Looking through films with (101) faces that contain oxygen for a set value of band gap

We are looking for a crystal with a band gap of 6.004 eV, give or take 0.100 eV, among 11 films with (101) faces that contain oxygen. Each candidate is calculated in turn with HSE06, using the unnamed plane-wave code. The mean nearest-neighbour distance of each candidate is known from earlier calculations:

| candidate | crystal structure | film | mean nearest-neighbour distance (Å) |
|---|---|---|---|
| SiO2(101) | P4_12_12 | 8.2 Å | 1.620 |
| Sr3Al2O6(101) | I4/mmm | 7.4 Å | 2.012 |
| CaMoO4(101) | I4_1/a | 14.2 Å | 1.860 |
| Ba3Lu2O6(101) | I4/mmm | 4.2 Å | 2.232 |
| GeO2(101) | P4_12_12 | 8.2 Å | 1.750 |
| TiO2(101) | I4_1/amd | 14.0 Å | 1.864 |
| BiVO4(101) | I4_1/a | 4.7 Å | 1.759 |
| HfGeO4(101) | I4_1/a | 13.2 Å | 1.815 |
| LaZnPO(101) | P4/nmm | 3.6 Å | 2.286 |
| BeO(101) | P4_2/mnm | 9.3 Å | 1.559 |
| ScVO4(101) | I4_1/a | 4.4 Å | 1.745 |

For films with (101) faces that contain oxygen, earlier data show a smaller band gap mostly accompanying a larger mean nearest-neighbour distance. That trend informs which candidate comes next. First up is ScVO4(101), which gives 4.901 eV. Below target, hence a candidate with a smaller mean nearest-neighbour distance: BeO(101), with 1.559 Å, giving 7.157 eV. On a straight line through the last two results, the target would lie at a mean nearest-neighbour distance of roughly 1.654 Å. Among the remaining candidates SiO2(101) comes closest, with 1.620 Å. It gives 7.120 eV. Search ended with nothing in range. To reach 6.004 eV, the crystal would need a mean nearest-neighbour distance somewhere between 1.620 Å and 1.745 Å, judging by the results so far and the rule we have followed. No untried candidate falls there. Best result: 4.901 eV, for ScVO4(101).